The question here is at which strain along [010] under uniaxial stress the volume per atom of WMoTe4 (Cm) reaches 25.79 Å³, within 0.02 Å³. We'll answer it with rev-vdW-DF2 calculations in VASP. The runs are limited to -1.6, -0.8, 0, +0.8 and +1.6 %, with nothing in between.

At 0 %, the result is 25.58 Å³.

We know that stretching a crystal usually gives it more volume. With the current value too low, the sensible next step is +1.6 %, and that gives 25.78 Å³.

So we're within the tolerance, and that ends the search.